Finding the share of In replaced by Ga that gives InTe (I4/mcm) a chosen volume per atom

The target is a volume per atom of 29.17 Å³ for InTe (I4/mcm), within 0.20 Å³, and the variable to adjust is the share of In replaced by Ga. Each run was a calculation with PBEsol in GPAW. It should be said that runs could only be carried out at 0, 25, 50, 75 and 100 %, and no intermediate settings were considered.

The first run, at 50 %, gives 28.30 Å³. This is too low. One result is not enough to tell which way to move, so a second run was done at 0 %, and it gives 30.29 Å³. A straight line through the last two runs reaches the target at about 28 %. The nearest available setting is 25 %, which gives 29.15 Å³. This is within the tolerance, so the search ended here.